**Which pressure gives GeO2 (rutile) the minimum optical phonon frequency we want**

What pressure puts the minimum optical phonon frequency of GeO2 (rutile) at 126.3 cm⁻¹? Within 1.0 cm⁻¹ is good enough. We try settings one by one with PBEsol in VASP 6.6.1. The choices are 0, 4, 8 and 12 GPa. Those are the only settings we can run.

Let's begin at 0 GPa. We get 150.7 cm⁻¹. Too high at the extreme setting. So we can drop that end and look only the other way. 8 GPa is next. The result is 136.3 cm⁻¹. Put a straight line through those two points. The target sits at roughly 13.6 GPa. We run 12 GPa, the nearest setting, and get 126.8 cm⁻¹. Close enough to 126.3 cm⁻¹. We can stop.